# Finding the pressure that gives BaZrO3 (cubic perovskite) a chosen lattice parameter a

We want the pressure that brings the lattice parameter a of BaZrO3 (cubic perovskite) to 4.1801 Å. A deviation of up to 0.0050 Å is accepted. The runs use PBE, in Quantum ESPRESSO 7.5. The available settings are 0, 3, 6 and 12 GPa. No others can be run.

At 0 GPa, the starting point, the value is 4.2311 Å. The current value is too high. It is known that pressure usually shortens the lattice parameters. This points towards 6 GPa, which gives 4.1795 Å. That lies within the tolerance. The search is complete after two runs.